The biaxial strain in the (001) plane at which the density of Cu2NF (P-4m2) reaches 5.635 g/cm³, within 0.010 g/cm³, was sought by calculations at the PBE level with VASP. Only the settings -2.4, -1.6, -0.8 and 0 % can be used for the runs.

At 0 %, a value of 5.486 g/cm³ was obtained in the first run. So far the result is too low. It is known that stretching a crystal usually lowers its density. Accordingly, −1.6 % is chosen as the next setting, and 5.600 g/cm³ is obtained. A straight line through the last two runs reaches the target at about −2.09 %. The nearest available setting, −2.4 %, was used next and gave 5.658 g/cm³. The search is ended without a suitable setting. For the neighbouring settings −2.4 % and −1.6 %, results on either side of 5.635 g/cm³ were obtained, and neither lies within the tolerance. The nearest result, 5.658 g/cm³, was given by −2.4 %. Linear interpolation between the two places the target at about −2.08 %.